For ZrS2 (Pca2_1), the share of Zr replaced by Hf that gives a mean nearest-neighbour distance of 2.5074 Å within 0.0005 Å is determined with PBEsol, using the unnamed plane-wave code. No settings other than 0, 25, 50, 75 and 100 % can be used for runs.

The first run, at 25 %, gives 2.5116 Å. A second run at 0 % is needed, because the first value is too high and one run gives no direction. It yields 2.5142 Å. The last two runs, joined by a straight line, point to about 65 %. The nearest setting that can be used is 75 %, where 2.5071 Å is found. This lies within the tolerance of the target, and the search is stopped here.